Find the share of As replaced by Sb for which the maximum zone-centre vibration frequency of GaAs (zinc blende) equals 225.24 cm⁻¹, within 2.00 cm⁻¹. The calculations use MACE-MPA-0 and run in MACE. The allowed settings are 0, 25, 50, 75 and 100 %. We cannot run a calculation at any other setting.

We start at 25 %. The result is 235.22 cm⁻¹. This is too high. One run does not show which way to go. So a second run is made at 0 %. It gives 247.39 cm⁻¹. Fit a straight line to the last two points. The target falls at about 46 %. So the next run is at 50 %. It gives 226.14 cm⁻¹. The result lies within the tolerance. We are done after three runs.